Identification of a crystal with a given band gap among crystals of space group Imma

Calculations with LDA in the unnamed plane-wave code are used to find, among 10 crystals of space group Imma, one with a band gap of 2.501 eV within 0.100 eV. Each calculation treats a single candidate. Earlier calculations provide the formation energy for all candidates. These values are collected below.

| candidate | formation energy (eV/atom) |
|---|---|
| BaTi2SnO7 | −2.8695 |
| BaPbO3 | −2.0264 |
| BaZrTi2O7 | −3.3945 |
| RbVCrO6 | −2.1817 |
| LaYI2O2 | −3.1372 |
| MnNiS2 | −0.4118 |
| RbVMnO6 | −1.9852 |
| RbVFeO6 | −1.8275 |
| BaHfTi2O7 | −3.3921 |
| CoNi3Si8 | −0.5369 |

For crystals of space group Imma, previous calculations indicate that the band gap is mostly smaller where the formation energy is higher. The candidates are selected on this basis. The search begins with RbVCrO6. Its band gap is 0.716 eV. The result falls short of the target. The next candidate is therefore BaZrTi2O7, whose formation energy is lower at −3.3945 eV/atom. Its result is 2.455 eV. The crystal thus meets the target of 2.501 eV, and no further candidate is examined.